Screening crystals that contain bismuth by elastic constant C11

The goal here is to find, among 11 crystals that contain bismuth, a crystal with an elastic constant C11 of 75.67 GPa, within 9.00 GPa. Each candidate is calculated separately with PBEsol in the unnamed plane-wave code.

We start from the volume per atom of each candidate, which earlier calculations have already provided:

```
candidate	volume per atom (Å³)
Li2NbBiO6 (R-3)	11.20
AlBiO3 (R3c)	11.01
SrBi2O6 (P-31m)	15.95
CrBiO3 (R32)	12.64
Li3Bi (Fm-3m)	18.39
LiBiO3 (R-3)	12.45
LaSc2BiO6 (R3)	13.32
Tl3BiSe3 (R3m)	29.47
InBiS3 (R3c)	24.46
AlGaBi2 (I-42d)	31.89
RbBiTe2 (P6_3/mmc)	37.73
```

Among crystals that contain bismuth, earlier results suggest that the elastic constant C11 is mostly lower when the volume per atom is larger. The search makes use of this trend. The search starts with SrBi2O6, which gives 171.16 GPa. The value lies above the target. We therefore choose a crystal with a larger volume per atom, namely Tl3BiSe3 (29.47 Å³), which gives 38.51 GPa. Drawing a straight line through the previous two points, the target should be near a volume per atom of 25.68 Å³. The nearest remaining candidate is InBiS3, at 24.46 Å³, which gives 91.49 GPa. After three runs, the search ends without a match. From the results so far and the rule that guided the search, the crystal we are looking for should have a volume per atom between 24.46 Å³ and 29.47 Å³. However, none of the untried candidates falls in that range. The closest result was that of InBiS3, at 91.49 GPa.